## Pressure required for a target lattice parameter a in GePb3C2 (P3m1)

To find at which pressure the lattice parameter a of GePb3C2 (P3m1) comes to 3.723 Å, within 0.003 Å, we ran calculations with MACE-MPA-0 in MACE. Only the settings 0, 1, 2 and 3 GPa can be used for the calculations.

We start at 2 GPa, which gives 3.705 Å. The value so far is too low. Since pressure usually shortens the lattice parameters, the next run moves to 0 GPa, which gives 3.744 Å. The straight line through the last two points crosses the target at about 1.1 GPa. Running at 1 GPa, the closest available setting, gives 3.724 Å. This is within the tolerance, so the search ends here after three runs.